## Matching a target longitudinal speed of sound within crystals of three elements

One candidate at a time, PET-OMat-S runs in UPET 0.3.1 look for a crystal among 8 crystals of three elements with a longitudinal speed of sound of 5.3 km/s, within 0.1 km/s.

The mean atomic mass of each candidate is already known:

```json
[
  {"candidate": "ZrPtSi2 (Pmn2_1)", "mean atomic mass (u)": 86},
  {"candidate": "Ti3TlN (Pm-3m)", "mean atomic mass (u)": 72},
  {"candidate": "Al2CoNi5 (I4/mmm)", "mean atomic mass (u)": 51},
  {"candidate": "TaNb2W5 (I4/mmm)", "mean atomic mass (u)": 161},
  {"candidate": "CrMoN2 (P6_3/mmc)", "mean atomic mass (u)": 44},
  {"candidate": "PdMoSi2 (P4/mmm)", "mean atomic mass (u)": 65},
  {"candidate": "ZrHf5N6 (P2/m)", "mean atomic mass (u)": 89},
  {"candidate": "CoPtSi4 (P4/mmm)", "mean atomic mass (u)": 61}
]
```

For crystals of three elements, earlier results suggest that the longitudinal speed of sound is mostly lower where the mean atomic mass is higher, so the choice follows the mean atomic mass.

The search starts with CoPtSi4, which gives 5.5 km/s. This is too high. The next candidate should have a higher mean atomic mass. PdMoSi2, at 65 u, gives 5.3 km/s. This crystal is the one the search was looking for.